## Searching crystals of three elements for a target effective hole mass

Which of 11 crystals of three elements has an effective hole mass of 1.5 mₑ, within 0.1 mₑ? We answer this one candidate at a time. Each calculation uses PBE+D3(BJ) in VASP.

The band gap of every candidate is known from earlier calculations. It is shown below.

| candidate | structure | band gap (eV) |
|---|---|---|
| ZrHfI8 | P2 | 1.758 |
| LiInBr4 | Cmmm | 1.508 |
| Ga4TeSe3 | Cm | 0.551 |
| SnPbI6 | R3 | 0.639 |
| LaGaTe3 | P3m1 | 0.326 |
| Ag4I3Cl | P3m1 | 1.102 |
| SiSn3S8 | P-3m1 | 0.907 |
| NaPBr4 | Cmcm | 1.452 |
| Mo4Se7S | P3m1 | 0.584 |
| Zn4S3O | Cm | 0.792 |
| LiGaBr4 | Cmmm | 1.117 |

Earlier results for crystals of three elements show a pattern. Those with a larger band gap mostly have a larger effective hole mass. This guides the choice. The search begins with SnPbI6. It gives 0.9 mₑ. The result lies below the target. So we move to a larger band gap. NaPBr4, with 1.452 eV, gives 1.5 mₑ. This crystal meets the target of 1.5 mₑ. The search stops here.